Exercise: which of 11 crystals of three elements has an effective electron mass of 0.91 mₑ, within 0.05 mₑ? The effective electron mass is calculated one candidate at a time with PBE in VASP 6.6.1.

From earlier calculations, the candidates have the following band gap:

| candidate | structure | band gap (eV) |
|---|---|---|
| WGeO5 | I4mm | 1.83 |
| Li4AgI5 | I4/mmm | 1.50 |
| Si2CO6 | C2 | 6.10 |
| SiSn3O8 | P2/m | 1.08 |
| KLaO2 | R-3m | 3.87 |
| La2SO6 | C2/c | 4.75 |
| Ga5As3P2 | I-4m2 | 0.66 |
| CdPb4Se5 | I-4m2 | 0.78 |
| Ag2IBr | C2/m | 0.78 |
| Al2SiO5 | Pnma | 4.96 |
| Zr3HfO8 | P2 | 4.28 |

Earlier results for crystals of three elements show that those with a larger band gap mostly have a larger effective electron mass. This guides the choice of the next candidate.

1. The first candidate is Ga5As3P2. Its effective electron mass comes out as 0.04 mₑ.
2. This is too low, so a crystal with a larger band gap is tried next: KLaO2, whose band gap is 3.87 eV. It gives 0.88 mₑ.

The result meets the target of 0.91 mₑ, so this is the crystal that was looked for.